We searched 8 crystals that contain zirconium for one with a formation energy of -1.13 eV/atom, within 0.03 eV/atom, calculating the formation energy of each candidate in turn with PBE+D3(BJ) in GPAW 26.7.0. The following table lists the mean atomic mass, already known for each candidate.

| candidate | structure | mean atomic mass (u) |
|---|---|---|
| ZrHf3Te4Se4 | Cm | 121.1 |
| ZrSnTe2S2 | P3m1 | 88.2 |
| ZrHfSn2S8 | P3m1 | 63.6 |
| ZrS2 | fluorite | 51.8 |
| ZrNbSn4Se6S6 | P3m1 | 73.6 |
| ZrSe2 | P4_2/nmc | 83.1 |
| ZrSn3Te2Se6 | Pm | 98.0 |
| ZrHfTa2S8 | P2/m | 74.0 |

The choice of the next candidate followed earlier results for crystals that contain zirconium, in which a higher mean atomic mass was mostly accompanied by a higher formation energy.

First, ZrHf3Te4Se4 was calculated, giving a formation energy of -1.08 eV/atom. That was too high, so a crystal with a lower mean atomic mass came next: ZrSn3Te2Se6, whose mean atomic mass was 98.0 u. It gave -0.51 eV/atom. With ZrSn3Te2Se6, the result moved away from the target although the rule of thumb suggested otherwise, so the mean atomic mass was not the only factor at work. The search continued. Because the last result was too high, ZrHfSn2S8, with a lower mean atomic mass of 63.6 u, was calculated next and gave -1.12 eV/atom. That result matched -1.13 eV/atom within the tolerance, so the search stopped after three runs.